For ZnGeP2 (chalcopyrite), the pressure is sought at which the volume per atom equals 19.90 Å³ to within 0.10 Å³. The calculations employ PBEsol and were run in the unnamed plane-wave code. Only the settings -1, 0, 0.9, 2.1, 4.5, 9, 15, 22.5 and 30 GPa are open to calculation in the present work.

The initial run was made at 0 GPa and produced 19.70 Å³.

Because pressure lowers the volume per atom, a value that is too low indicates which side of the range to pursue. The run at -1 GPa was chosen on that basis and yields 19.94 Å³.

The tolerance is met, and the search is accordingly closed.